Calculations with PBEsol in the unnamed plane-wave code are used to identify, among 15 films that contain selenium, a crystal with an ionisation energy of 5.98 eV, within 0.07 eV. Candidates are taken one at a time. For each candidate, the mean nearest-neighbour distance has been determined in earlier calculations:

```
candidate          crystal structure                     film  mean nearest-neighbour distance (Å)
ZnCdSeS(11-20)                   R3m                   12.0 Å                                 2.39
Zn4Se3S(11-20)                   R3m                    9.8 Å                                 2.36
Cs2Pt3Se2S2(110)                Fmm2                    5.6 Å                                 2.53
Mg2ZnCdSe4(100)                I-42m                    8.9 Å                                 2.44
Mg2Cd3Te3Se2(010)                 Cm                    8.9 Å                                 2.62
Pb5TeSeS3(11-20)                 R3m                    4.3 Å                                 2.75
Ag2SeO4(001)                    Fddd                    9.4 Å                                 1.85
SrAlGaSe4(101)                P4/nbm                    9.6 Å                                 2.45
Zn5Se2S3(11-20)                  R3m                    3.9 Å                                 2.26
Bi2SeO6(110)                    Ccce                    8.0 Å                                 1.90
Gd2SeO2(0001)                      –  12 Å, Se at the surface                                 2.46
Pb5Te2Se2S(010)                  R3m                    6.6 Å                                 2.80
ZnHgSeS(11-20)                  P3m1                    8.1 Å                                 2.39
ZnCdHg4Se6(010)                   Cm                   12.8 Å                                 2.54
Na3SbSe4(001)                  I-43m                    7.4 Å                                 2.68
```

In selecting candidates, use was made of the observation that films that contain selenium with a larger mean nearest-neighbour distance mostly have a lower ionisation energy, according to earlier results.

The first calculation, for ZnCdSeS(11-20), yields an ionisation energy of 5.67 eV.

The value falls short of the target. The next candidate therefore has a smaller mean nearest-neighbour distance: Zn5Se2S3(11-20), at 2.26 Å, which gives 6.02 eV.

This crystal is therefore the one sought.